Determination of the biaxial strain in the (0001) plane required for a target minimum direct gap in LaMg2Te3F (P-6m2)

The aim was to identify the biaxial strain in the (0001) plane at which LaMg2Te3F (P-6m2) has a minimum direct gap of 1.444 eV, within 0.007 eV. To this end, PBE calculations were carried out with Quantum ESPRESSO. All calculations were performed on geometries previously relaxed with PBEsol. No runs are possible at settings other than 0, +0.8, +1.6 and +2.4 %.

A first run at 0 % gave 1.456 eV. The first run sat at the edge of the available settings and exceeded the target. The search therefore moved inward to +1.6 %, where the result was 1.384 eV. Since the target is bracketed by the runs at 0 % and +1.6 %, a run at +0.8 %, between the two, was performed, yielding 1.421 eV. The search ends without a suitable setting. The target of 1.444 eV lies between the results for the neighbouring settings 0 % and +0.8 %, but neither of them is within the tolerance. The closest result, 1.456 eV, is obtained with 0 %. Linear interpolation between the two results places the target at approximately +0.27 %.

For reference, the runs discussed above are tabulated below in the order in which they were made.

\begin{tabular}{lr}
\hline
strain (\%) & minimum direct gap (eV) \\
\hline
0 & 1.456 \\
1.6 & 1.384 \\
0.8 & 1.421 \\
\hline
\end{tabular}